At which strain along [001] under uniaxial stress does the transverse strain of GaP (zinc blende) come to 0.53 %, within 0.05 %? We settle this by calculations with MACE-MPA-0 in MACE. Calculations are available only at the following settings: -1.6, -0.8, +0.8 and +1.6 %.

The first run, at −0.8 %, gives 0.27 %.

With the result too low, we can rely on a simple physical fact: a crystal that is stretched in one direction usually shrinks across it. The setting that this suggests next is −1.6 %, and it gives 0.54 %.

This is within the tolerance, so the search ends here after two runs.